The aim was to find the biaxial strain in its plane at which the film height of ReMoS4 (single layer) reached 3.03 Å, within 0.01 Å. This was determined by calculations with MACE-MPA-0 in MACE. The runs were restricted to the following settings: 0, +1.5, +3 and +6 %.

Starting at 0 %, the calculation returned 3.24 Å.

The value from the first run was too high, and that run had already used a setting at the limit of the range. This left settings on one side only. The run with +1.5 % gave 3.20 Å.

The last step had gone the right way but not far enough, so the next run was made further on, at +3 %. It gave 3.15 Å.

A linear estimate from the last two runs gave about +6.6 %, and the calculation was therefore made at +6 %, the nearest setting, yielding 3.03 Å.

This lay within the tolerance, and no further settings were tried.